This entry determines, by PBE calculations in VASP 6.6.1, the strain along [11-20] under uniaxial stress at which PtSn (NiAs type) attains a volume per atom of 20.916 Å³ within 0.007 Å³. Calculations can be done at -2, -1, 0, +1 and +2 % and at no other settings.

Beginning with +2 %, I get 20.966 Å³.

The value so far is too high. Since stretching a crystal usually gives it more volume, I move to +1 %, which gives 20.918 Å³. This is within the tolerance, so I stop here.